Which of the manganese-doped crystals has the wanted change in volume per atom

From 11 manganese-doped crystals, find one with a change in volume per atom of −1.5 %, to within 0.1 %. Candidates are calculated singly with CHGNet 0.3.0 in the chgnet package.

The distance to the site's neighbours of each candidate is known from earlier calculations:

```
candidate  crystal structure                                                                 defect  mean distance to neighbours (Å)
Li3In                  Fm-3m                                             Mn-doped, cell of 32 atoms                            2.888
FePt3                 P4/mmm                                             Mn-doped, cell of 32 atoms                            2.729
Li2TaNbO6                 R3                                             Mn-doped, cell of 40 atoms                            2.222
CrF2                  P2_1/c    Mn-doped, −1.2% biaxial strain in the (100) plane, cell of 36 atoms                            2.090
NiRuMo6                 Pm-3                                             Mn-doped, cell of 32 atoms                            2.755
CuAuSn8                 C222                                             Mn-doped, cell of 40 atoms                            2.750
PbTe               rock salt                                             Mn-doped, cell of 32 atoms                            3.040
LiSiNO                Pca2_1                                             Mn-doped, cell of 32 atoms                            2.096
Hf2TiC3                P-3m1                                             Mn-doped, cell of 24 atoms                            2.147
MgZn3O4                   Cm  Mn-doped, −2.4% biaxial strain in the (11-20) plane, cell of 32 atoms                            2.050
Si3N4                 P6_3/m                                             Mn-doped, cell of 42 atoms                            1.835
```

For manganese-doped crystals, earlier results suggest that a larger distance to the site's neighbours mostly comes with a smaller change in volume per atom. The candidates are picked with this in mind. Candidate one, Mn-doped MgZn3O4, has a change in volume per atom of 0.6 %. Since the value is too high, the search moves to a larger distance to the site's neighbours. The choice is Mn-doped FePt3 (2.729 Å), which gives −0.3 %. To bring the value down, Mn-doped PbTe is taken next, since its distance to the site's neighbours is larger (3.040 Å). The result is −1.6 %. That matches the target of −1.5 %, and the search stops after three runs.